To find a maximum atomic spin moment of 6.97 μB within 0.10 μB among 12 crystals that contain palladium, the candidates are calculated one by one with PBE+U in VASP. The table below lists the volume per atom of every candidate, taken from earlier calculations.

| candidate | structure | volume per atom (Å³) |
|---|---|---|
| Eu2Pd7P4 | Pmn2_1 | 17.37 |
| Eu3Pd6Sn5 | Pmmn | 22.42 |
| K2Co3PdO6 | C2/m | 16.59 |
| EuMgIn3Pd | P2_1/m | 24.76 |
| EuPd2Ge | Pnma | 20.07 |
| Fe3PdF8 | P1 | 12.08 |
| EuZn2AlPd2 | P6/mmm | 18.75 |
| Gd3In2Pd6Sn3 | Pmmn | 21.22 |
| Fe2Pd3PtO8 | P-1 | 11.59 |
| Eu2InPd2 | C2/c | 25.56 |
| EuY3Pd4Ge4 | Pmmn | 20.20 |
| Eu3Pd5Si | Imma | 21.39 |

Within crystals that contain palladium, earlier results link a larger volume per atom to a larger maximum atomic spin moment in most cases. The candidates are chosen accordingly.

1. The calculation for Fe2Pd3PtO8, taken first, yields 4.20 μB.
2. Because the result is too low, EuPd2Ge is calculated next. Its volume per atom of 20.07 Å³ is larger, and it yields 6.72 μB.
3. A straight line through the last two results places the target at a volume per atom of about 20.91 Å³. Of the remaining candidates, Gd3In2Pd6Sn3 comes closest with 21.22 Å³, and it gives 6.95 μB.

This crystal matches the target 6.97 μB, so the search stops here after three runs.